We search 9 crystals of space group C222 for a crystal with a transverse speed of sound of 4.0 km/s, accepting deviations up to 0.1 km/s. Each candidate is calculated separately with PET-OMat-S in UPET.

The starting point is the mean nearest-neighbour distance of the candidates, taken from earlier calculations and given in the following table.

\begin{tabular}{lr}
\hline
candidate & mean nearest-neighbour distance (Å) \\
\hline
NiCu2Ir2Ru3 & 2.6316 \\
NiAuSn8 & 2.7631 \\
NiAgSn8 & 2.7541 \\
ZnCd3PbTe4Se & 2.7721 \\
NbW2Si6 & 2.5620 \\
NiCuSn8 & 2.7512 \\
CoNiSn8 & 2.7098 \\
ZnCdHgSe3 & 2.5995 \\
ZrTa2Si6 & 2.6040 \\
\hline
\end{tabular}

Earlier results for crystals of space group C222 show that those with a larger mean nearest-neighbour distance mostly have a lower transverse speed of sound, and this guides the choice of the next candidate. The calculation for NiCuSn8, the first candidate, yields 1.5 km/s. This is too low, so the next candidate should have a smaller mean nearest-neighbour distance. We choose NbW2Si6, whose mean nearest-neighbour distance is 2.5620 Å, and obtain 4.0 km/s. With this value inside the tolerance, the crystal sought has been found, and the search ends after two runs.